This memo sets out a search among 9 crystals that contain indium for a mean nearest-neighbour distance of 2.23 Å within 0.03 Å, calculating one candidate at a time with PBE in VASP.

Each candidate's mean atomic mass is known in advance, as shown here.

| candidate | structure | mean atomic mass (u) |
|---|---|---|
| AlIn4BiP4 | Cm | 81.9 |
| GaIn | I-4m2 | 92.3 |
| In2BAs2P | I-4m2 | 70.2 |
| InBr | CsCl type | 97.4 |
| InTlSe2 | I4/mcm | 119.3 |
| YSc4AlInN7 | Imm2 | 36.3 |
| ZnIn2Se4 | I-4 | 87.3 |
| LaInO3 | Pnma | 60.3 |
| Y2Sc2InN5 | I4/mmm | 45.3 |

Among crystals that contain indium, a higher mean atomic mass has generally gone with a larger mean nearest-neighbour distance in earlier results, and the search is steered accordingly.

First candidate: AlIn4BiP4, giving a mean nearest-neighbour distance of 2.55 Å. Being too high, this points towards a lower mean atomic mass. The candidate LaInO3, with a mean atomic mass of 60.3 u, gives 2.23 Å. LaInO3 gives 2.23 Å, which satisfies the target. In total, two runs were needed.